# Finding the thickness of a film with (11-20) faces at which Nb2WCN2 (P3m1) has the density of states near the Fermi level we want

Take Nb2WCN2 (P3m1). We change its thickness of a film with (11-20) faces until the density of states near the Fermi level is 0.660 states/eV per atom, within 0.008 states/eV per atom. The calculations are r2SCAN, done in the unnamed code. One point on the geometry. The structures come from an earlier relaxation with PBE. There are runs at 4.4, 5.9, 7.4 and 8.8 Å. Those are the only settings we can use.

We start at 8.8 Å. The result is 0.493 states/eV per atom. At the extreme setting used first, the computed value is too low. The remaining settings lie on a single side, and 5.9 Å is taken next. It gives 0.573 states/eV per atom. The trend is right. We just need more of it, so we run at 4.4 Å. That gives 0.662 states/eV per atom. That result falls inside the tolerance. The search ends here, with three runs in total.